The aim is to find the biaxial strain in the (0001) plane at which NbAlN2 (P-3m1) has an in-plane stress of 12.61 GPa, to within 1.00 GPa. I use PBE in CP2K. The settings I can compute are limited to -2.4, -1.2, +1.2 and +2.4 %.

I start at +1.2 % and obtain 7.02 GPa. Result so far: too low. It is known that more stretching needs more tensile stress, which points to +2.4 %. That run gives 13.26 GPa. This meets the target within the tolerance, which ends the search after two runs. By interpolation, the setting for exactly 12.61 GPa is about +2.27 %.